**Biaxial strain in the (001) plane required for a given strain normal to the plane of InPd5As (P4/mmm)**

The task is to determine the biaxial strain in the (001) plane at which the strain normal to the plane of InPd5As (P4/mmm) reaches −1.4 %, within 0.3 %. This is addressed by calculations with PBEsol in Quantum ESPRESSO 7.5. Calculations are available only at the following settings: -3, -1.5, +1.5 and +3 %.

The starting point is −1.5 %. The result there is 1.6 %. With the result too high, the next setting is chosen on the side indicated by physics: a crystal that is stretched in a plane usually gets thinner across it. The run at +3 % returns −3.2 %. From a straight line through the previous two points, the target should be reached at roughly +1.3 %. The next run, at +1.5 %, gives −1.5 %. This meets the tolerance, and the search is complete after three runs.

A summary of the runs, arranged in the order in which they were made, is given in the following table.

```
strain (%)  normal strain (%)
−1.5                      1.6
3                        −3.2
1.5                      −1.5
```